Goal: find the thickness of a film with (11-20) faces at which the density of states near the Fermi level of TaN (WC type) equals 0.974 states/eV per atom to within 0.020 states/eV per atom. Method: LDA calculations in GPAW. The available settings are 4.4, 5.8, 7.3 and 8.7 Å. Values between them cannot be run.

Starting at 8.7 Å, the calculation gives 0.511 states/eV per atom. The result of the first run, made at the edge of the range of settings, was below the target. This leaves settings on one side only. Of these, 5.8 Å is run next, with the result 0.574 states/eV per atom. The last step went the right way but not far enough. The next run is further on, at 4.4 Å. It gives 0.983 states/eV per atom. This is within the tolerance, so the search ends.